A crystal with an effective electron mass of 0.40 mₑ (tolerance 0.01 mₑ) is sought among 11 crystals of space group Pmmm. Each candidate is calculated in turn, using PBEsol in VASP 6.6.1.

The band gap of each candidate, taken from earlier calculations, is listed below.

```
candidate    band gap (eV)
Rb2CaSnIBr5          0.977
BaMgZrHfO6           1.987
Hf2SiGeO8            1.635
NaCdHBr2             1.460
Sc4GaInN6            0.888
Ba4SrCdO6            1.768
BaCaZrHfO6           3.331
Sr5CdO6              2.184
YSc2InN4             0.606
BaSrZrHfO6           3.357
BaSrZrPbO6           1.646
```

Earlier results for crystals of space group Pmmm show that those with a larger band gap mostly have a larger effective electron mass. This trend, which holds for crystals of space group Pmmm, was used to guide the choice. For Sc4GaInN6, taken first, the effective electron mass is found to be 0.38 mₑ. To raise the value, Rb2CaSnIBr5 is calculated (band gap 0.977 eV, larger): 0.20 mₑ. The result for Rb2CaSnIBr5 moved away from the target, against the rule of thumb. The band gap is therefore not all that counts. The search is continued. Since the result is too low, BaCaZrHfO6 follows, its band gap being larger at 3.331 eV. It gives 0.48 mₑ. Above target, hence a candidate with a smaller band gap: Sr5CdO6 (band gap 2.184 eV) gives 0.40 mₑ. This crystal is the one sought, and the search ends here.